Calculations with PBEsol, carried out in VASP for one candidate after another, are used to find which of 14 crystals that contain nickel has a maximum atomic spin moment of 1.06 μB within 0.10 μB. The table that follows lists the density of states near the Fermi level of each candidate, taken from earlier calculations.

| candidate | DOS within 0.2 eV of the Fermi level (states/eV per atom) |
|---|---|
| MnFeNi3Pd3 (P2/m) | 0.694 |
| GaNi2Ru (Heusler) | 1.423 |
| Ti3Ni2 (P-3m1) | 1.375 |
| Y2AlNiO6 (R-3) | 0.339 |
| FeNi2Cu (R3m) | 0.997 |
| Mn3NiP (P4/mmm) | 0.905 |
| Co4Ni2Ru (Cm) | 1.322 |
| CoNi2 (C2/m) | 1.214 |
| FeNi4Pt (P3m1) | 1.406 |
| FeNi3Ir3Ge (P4mm) | 1.040 |
| MnInNiRh (Pmmm) | 0.405 |
| AlCoNiIr (Pmmm) | 1.219 |
| Ni2PdPt (R3m) | 1.541 |
| Ni3Pd (P2_1/m) | 1.636 |

Earlier results for crystals that contain nickel show that those with a higher density of states near the Fermi level mostly have a smaller maximum atomic spin moment. This trend guides the choice of candidates.

A first calculation, for Ni2PdPt, yields a maximum atomic spin moment of 0.78 μB. The result lies below the target. The next candidate therefore has a lower density of states near the Fermi level, namely GaNi2Ru at 1.423 states/eV per atom, and gives 0.57 μB. The result for GaNi2Ru moved away from the target, against the rule of thumb, so the density of states near the Fermi level is evidently not all that counts. The search therefore continues. With the last value too low, AlCoNiIr is taken next, as its density of states near the Fermi level (1.219 states/eV per atom) is lower. The calculation yields 1.05 μB. Since this falls within the tolerance, the search is complete and this crystal is the answer.